Among 13 crystals that contain bismuth, one with an elastic constant C12 within 5.0 GPa of 138.7 GPa is sought. Calculations with SevenNet-l3i5 in SevenNet 0.13.0 are run for one candidate at a time. Listed below is the formation energy of the candidates, as found in earlier calculations.

```
candidate   structure  formation energy (eV/atom)
YIn2BiO6        P-3m1                      -1.948
LuScAlBiO6         R3                      -2.751
Hf6BiSb         P-6m2                      -0.134
Lu2BiN         P4/nmm                      -1.301
Pt4Bi7Sb           R3                      -0.268
GaCu2Bi         P-6m2                       0.077
Al2BiP           R-3m                      -0.089
RuBiO3            R3c                      -0.934
Zn3Bi2          Pn-3m                       0.187
Li3Bi2PS6       P-3m1                      -0.583
LaScAlBiO6         R3                      -2.623
LaAl2BiO6      P4/mmm                      -2.664
Cr3NiBi4        P-3m1                       0.275
```

Among crystals that contain bismuth, a higher formation energy has mostly gone with a lower elastic constant C12 in earlier results, and the search uses this as a guide.

For Li3Bi2PS6, the first candidate, the result is 40.3 GPa.

With the result too low, LuScAlBiO6 follows, having a lower formation energy of -2.751 eV/atom. It gives 136.3 GPa.

With this result, the search has found its crystal.